For Li2GeTeO6 (R3) I look for the biaxial strain in the (0001) plane at which the minimum direct gap comes to 1.830 eV, within 0.010 eV, using PBE calculations in ABINIT 10.8.3. Keep in mind that the only settings I am able to compute are -1, 0, +1 and +2 %.

At -1 % I obtain 1.891 eV.

My first run used a setting at one end of the range, and the value came out too high. That leaves settings on one side only, so I try 0 % next, which gives 1.833 eV.

That is within the tolerance, so I stop here.